**Searching crystals of space group Imm2 for a given net spin moment per atom**

The aim is a crystal with a net spin moment per atom of 0.93 μB, within 0.04 μB, chosen from 11 crystals of space group Imm2. Candidates are calculated one by one with PBE in VASP 6.6.1. The crystal structures had been relaxed beforehand with a different method, PBEsol.

The table below lists the density of states near the Fermi level of every candidate, taken from earlier calculations.

```
candidate  DOS within 0.2 eV of the Fermi level (states/eV per atom)
CoNiPt                                                         0.939
Zn2CrGe2                                                       0.331
CrHg2Ge2                                                       0.349
Co3Pd                                                          0.914
CoNiCu                                                         1.192
KYCrO3                                                         0.408
FeCoNi                                                         1.107
BaSrRu2O6                                                      0.432
CrCd2Ge2                                                       0.383
KCrBiO3                                                        0.261
CoNiCu2                                                        0.985
```

I rely on a pattern seen earlier for crystals of space group Imm2: those with a higher density of states near the Fermi level mostly show a larger net spin moment per atom. My first choice is FeCoNi, with a result of 1.58 μB. Since the value lies above the target, I choose a crystal with a lower density of states near the Fermi level. This is BaSrRu2O6 (0.432 states/eV per atom), which gives 0.36 μB. Too low, then. I move to CoNiPt, whose density of states near the Fermi level is higher at 0.939 states/eV per atom, and get 0.94 μB. That is within the tolerance, so this is the crystal I was looking for.